**Reaching a chosen band gap in ZnO (wurtzite) by adjusting the isotropic strain**

For ZnO (wurtzite), the isotropic strain giving a band gap of 0.78 eV within 0.01 eV is sought through PBE calculations in the unnamed code. Runs are available at -5.03, -2.94, -0.75, 0 and +0.15 % and at no intermediate values.

A first calculation at 0 % returns 0.74 eV. This is too low, and one run does not indicate the direction, so a second run at +0.15 % follows. It gives 0.73 eV. Linear estimation from the last two points suggests about −0.60 %, so −0.75 % is run next, yielding 0.77 eV. This value is within the tolerance, and the search stops here after three runs.

The table below collects every run reported here, ordered as carried out.

```
strain (%)  band gap (eV)
0                    0.74
0.15                 0.73
−0.75                0.77
```